**Identifying a crystal with a required refractive index at 193 nm among crystals that contain magnesium**

This section describes a search among 11 crystals that contain magnesium for a refractive index at 193 nm of 0.501 (tolerance 0.040). Candidates were calculated sequentially with r2SCAN in VASP 6.6.1.

The band gap of each candidate, as known from earlier calculations, is listed in the table below.

```
candidate     structure  band gap (eV)
Mg2PN3           Cmc2_1           4.36
MgCuAgSiSe4         I-4           1.14
Mg4GaInAg2S8       Amm2           2.44
MgSn2SeS2        I4/mmm           0.65
Mg4SeO3           Pm-3m           4.06
Mg7CdSi4          P-43m           0.00
Mg2Zn3TeS4          R3m           0.69
MgSiO3             Cmcm           6.02
Mg5HgO6           P-6m2           0.26
Mg4ZnHgO6         P-3m1           1.49
Mg2GaAgS4         I-42m           2.62
```

Earlier results for crystals that contain magnesium show that those with a larger band gap mostly have a higher refractive index at 193 nm, and this trend was used to guide the choice of candidates.

We began with Mg2Zn3TeS4, obtaining a refractive index at 193 nm of 2.369. As the result exceeds the target, we turned to Mg7CdSi4, whose band gap is smaller (0.00 eV). The calculated value is 0.499. Its value matches the target of 0.501 within the tolerance, so this is the crystal being looked for.